This search looked among 12 crystals of three elements for one with a cohesive energy of 4.76 eV/atom, within 0.05 eV/atom, calculating one candidate after another with RPA@HF in VASP 6.6.1. Relaxation of the structures had been done with r2SCAN, ahead of the calculations listed here. Known values of the mean atomic mass for the candidates were as follows:

| candidate | mean atomic mass (u) |
|---|---|
| MgBeC4 (Cmmm) | 13.6 |
| LiBS2 (I-42d) | 20.5 |
| LiAlS2 (I-42d) | 24.5 |
| HgZnTe2 (P-4m2) | 130.3 |
| SrMg2O3 (Immm) | 30.7 |
| ZnGeO3 (R3c) | 37.2 |
| AlAgO2 (R-3m) | 41.7 |
| MgP2O6 (C2/m) | 20.2 |
| SrPbO2 (P4/mmm) | 81.7 |
| AgPN2 (I-42d) | 41.7 |
| AlSbO3 (R3m) | 39.3 |
| Cd2SiO4 (I4/mmm) | 45.3 |

The candidates were ordered using earlier results for crystals of three elements: in those, a higher mean atomic mass mostly meant a lower cohesive energy. For AlSbO3, the first candidate, the cohesive energy came out as 4.70 eV/atom. Being too low, the result pointed to a lower mean atomic mass. ZnGeO3 (37.2 u) was calculated next and gave 4.03 eV/atom. Against the rule of thumb, ZnGeO3 took the result further from the target. The mean atomic mass was clearly not the only factor, and the search continued. Being too low, the result pointed to a lower mean atomic mass. MgP2O6 (20.2 u) was calculated next and gave 4.73 eV/atom. That result was within the tolerance, and the search among the crystals ended with this one.